At what strain along [100] under uniaxial stress does CuSnO2 (P4mm) reach a Fermi velocity of 3.411 ×10⁵ m/s, to within 0.005 ×10⁵ m/s? To find out, we run LDA+SOC calculations in GPAW at several settings. The geometries going into these calculations come from a prior relaxation with PBE+D3(BJ). Calculations are possible at -3, -2, -1 and 0 %, and at no other settings.

Running at 0 % first, we obtain 3.311 ×10⁵ m/s. With the first run at the end of the range already too low, every remaining candidate lies on one side. The workflow picks -2 % and obtains 3.391 ×10⁵ m/s. We keep going the same way, now to -3 %, since the last step did not reach the target. The result is 3.414 ×10⁵ m/s. The run at -3 % gives 3.414 ×10⁵ m/s, which is close enough to 3.411 ×10⁵ m/s. That completes the search in three runs.

All runs are summarised in the following table, kept in the order in which they ran.

```
strain (%)  mean Fermi velocity (×10⁵ m/s)
0                                    3.311
-2                                   3.391
-3                                   3.414
```